**Screening of crystals that contain nickel by volume per atom**

Among 11 crystals that contain nickel, a crystal with a volume per atom of 15.12 Å³ is sought, within a tolerance of 0.30 Å³. Each candidate is calculated in turn, with PBE+U in VASP.

The candidates and their known values of the mean atomic mass are listed below.

| candidate | mean atomic mass (u) |
|---|---|
| Mg6CrNi3O12 (R32) | 26 |
| Rb2Ni3CuF12 (R-3m) | 35 |
| CaV2Ni2O8 (R-3) | 30 |
| Eu2Ni5Cu5 (Pmmm) | 76 |
| ZnNi4O7 (C2/c) | 34 |
| RbKNiF4 (P4/mmm) | 37 |
| Sr4NiIrO8 (Cmmm) | 52 |
| RbNi2O3 (P-1) | 42 |
| CoNiCu2O4 (C2/c) | 39 |
| Cs2FeNiF6 (R3m) | 49 |
| NiPbAsO4 (P-1) | 58 |

For crystals that contain nickel, previous results indicate that the volume per atom is mostly larger when the mean atomic mass is higher. This is used to order the candidates. First, RbKNiF4 was calculated, giving 16.37 Å³. As the value is too high, the search moved to a lower mean atomic mass, choosing CaV2Ni2O8 (30 u). The calculation gave 11.89 Å³. Drawing a straight line through the previous two results pointed to a mean atomic mass of about 35 u. Among those left, Rb2Ni3CuF12 (35 u) was closest. Its result was 14.91 Å³. This identifies the crystal in question, and no further candidates were examined.